This search looks for the pressure that brings the lattice parameter b of Co2NiPdPt2 (C2/m) to 3.802 Å. A deviation of up to 0.002 Å is accepted. All runs use PBE in VASP 6.6.1. Runs were possible only at the settings 0, 1.5, 3 and 6 GPa.

We begin at 0 GPa. The result is 3.814 Å. The value obtained so far is too high. Since pressure usually shortens the lattice parameters, the search moves to 3 GPa. This run gives 3.797 Å. A straight line through the last two runs reaches the target at about 2.1 GPa. The nearest available setting is 1.5 GPa. It gives 3.805 Å. The search ends without a match. The target of 3.802 Å lies between the results for 1.5 GPa and 3 GPa. Neither result is within the tolerance. The best available setting is 1.5 GPa, which gives 3.805 Å. Linear interpolation places the target near 2.1 GPa.